The aim is to find the pressure at which NbGa3 (I4/mmm) has a mean nearest-neighbour distance of 2.595 Å, within 0.004 Å. Each run is a PBEsol calculation in the unnamed plane-wave code. The available settings are 0, 5, 10 and 15 GPa, and no others can be run.

Starting at 0 GPa, the calculation gives 2.668 Å. So far the result is too high. It is known that pressure usually brings the atoms closer together. This points to 10 GPa as the next setting, which gives 2.616 Å. A straight line through the last two runs reaches the target at about 14.0 GPa. The nearest available setting is 15 GPa, which gives 2.594 Å. That meets the target within the tolerance, so the search finishes with three runs.